Out of 12 crystals that contain phosphorus, which one has a density of 3.587 g/cm³, to within 0.200 g/cm³? I calculated the candidates one by one with PBE in GPAW.

Here is the mean atomic mass of every candidate, which is already available.

```
candidate          mean atomic mass (u)
Nb2P5 (Pnma)                         49
Li2NbPS6 (R3)                        33
Zn2Ge2As3P (C2)                      66
ZnAl2P2I2 (C2)                       62
Cu2PbPN (P4/mmm)                     76
InP (R-3m)                           73
Al2Ga2AsP3 (Fmm2)                    45
Si3P4 (I-43d)                        30
KTiPBr2 (P-6m2)                      56
Ba3ZnP2O (P4/mmm)                    79
Ta3NbP4 (Pmm2)                       95
Ga2InSb2P (I-4m2)                    88
```

Among crystals that contain phosphorus, the earlier results show a trend: a higher mean atomic mass mostly comes with a higher density. This tells us where to look.

For the first calculation I took Ba3ZnP2O. The result is 4.142 g/cm³.

The value is above the target. A crystal with a lower mean atomic mass is needed, so I took InP (mean atomic mass of 73 u), and it gives 4.566 g/cm³.

The result for InP moved away from the target, against the rule of thumb, so the mean atomic mass is not the only thing that matters here. Since the result is too high, I moved to a crystal with a lower mean atomic mass, namely ZnAl2P2I2 (62 u), which gives 3.620 g/cm³.

This crystal matches the target within tolerance, which ends the search.